Target: a volume per atom of 13.344 Å³ for ZrTaPb2O6 (P4/mmm), within 0.050 Å³. Setting varied: pressure. Method: MACE-MPA-0 in MACE. The data set covers 0, 4, 8 and 12 GPa and no other settings.

We start at 0 GPa. This gives 14.295 Å³.

The last value was too high. It is known that pressure lowers the volume per atom. The next run therefore uses 8 GPa, and the result is 13.634 Å³.

By a straight line through the last two points, the target lies at about 11.5 GPa. Nearest setting: 12 GPa. Result: 13.364 Å³.

That is within the tolerance. In total the search took three runs.